# Screening crystals of space group I4/mmm for a target mean nearest-neighbour distance

Aim: find among 14 crystals of space group I4/mmm one whose mean nearest-neighbour distance is 2.5130 Å, within 0.0300 Å. Candidates are run one by one with RPBE in VASP.

Each candidate's mean atomic mass is already on hand and is given in the table below.

```
candidate  mean atomic mass (u)
Hf2Cd                     156.5
NiW2                      142.1
LaFe2P2                    62.5
BaAl4                      49.1
Sc2SeO2                    40.2
Sc2SO2                     30.8
MoGe2                      80.4
Nb5W3C8                    69.5
Pt2Si                     139.4
SrNi2As2                   71.0
Al2Mo                      50.0
Sc2TeO2                    49.9
Zr2Ti3N5                   39.6
Co2RuSi6                   43.0
```

Among crystals of space group I4/mmm, a higher mean atomic mass has mostly gone with a larger mean nearest-neighbour distance in earlier results. The search uses this as a guide.

First up is Sc2SeO2, which gives 2.3195 Å.

As the result is below the target, the next candidate should have a higher mean atomic mass. Nb5W3C8, at 69.5 u, comes out at 2.2246 Å.

The rule of thumb fails for Nb5W3C8, whose result is further off than before. So more than mean atomic mass is at work here. Carrying on. Since that is too low, Pt2Si is run next for its higher mean atomic mass (139.4 u). It gives 2.5023 Å.

This is the crystal we were looking for, so the search stops here.